I have 8 crystals of space group P-43m that contain antimony to choose from, and I want one with an elastic constant C11 of 86.13 GPa within 1.00 GPa. I compute the elastic constant C11 for one candidate at a time, with r2SCAN in VASP.

Earlier calculations already provide the formation energy of each candidate. I list these values here.

```
candidate  formation energy (eV/atom)
In4SbAs3                       -0.336
In4Sb3As                       -0.264
Al4SbAs3                       -0.506
Si3Sb4                          0.203
Ga4SbAs3                       -0.371
Al4Sb3P                        -0.326
In4Sb3P                        -0.241
In4SbP3                        -0.294
```

For crystals of space group P-43m that contain antimony, the elastic constant C11 is mostly lower where the formation energy is higher, according to earlier results. This guided my choice.

1. The first candidate is Al4SbAs3, with an elastic constant C11 of 107.86 GPa.
2. Above target, so the next candidate is In4Sb3P, with a higher formation energy of -0.241 eV/atom. It gives 71.33 GPa.
3. From a linear estimate over the last two runs, the formation energy should be about -0.348 eV/atom. The closest remaining candidate is In4SbAs3 at -0.336 eV/atom, which gives 75.71 GPa.
4. Since the result is too low, I moved to Ga4SbAs3, whose formation energy is lower at -0.371 eV/atom. The result is 107.86 GPa.

None of my four runs produced the crystal I was after. The results and the search rule place its formation energy between -0.371 eV/atom and -0.336 eV/atom, and no untried candidate on my list has a value there. The closest was In4SbAs3, with 75.71 GPa.